For HfS3 (P2_1/m), we seek the strain along [010] under uniaxial stress that brings the band gap to 1.01 eV, allowing a deviation of 0.01 eV. The values come from PySCF calculations with LDA. For the structures themselves, a prior relaxation with HSE06+D3 was used. Calculations are available at -0.5, 0, +0.5 and +1 % and at no other settings.

We begin at 0 %, where the calculation yields 0.96 eV. Because one result cannot indicate the direction, and this one lies below the target, a second point at +1 % is calculated. It comes out at 1.05 eV. The linear estimate from the last two runs is about +0.56 %, and the nearest available setting, +0.5 %, yields 1.01 eV. The target of 1.01 eV is thereby met within the tolerance, after three runs in all.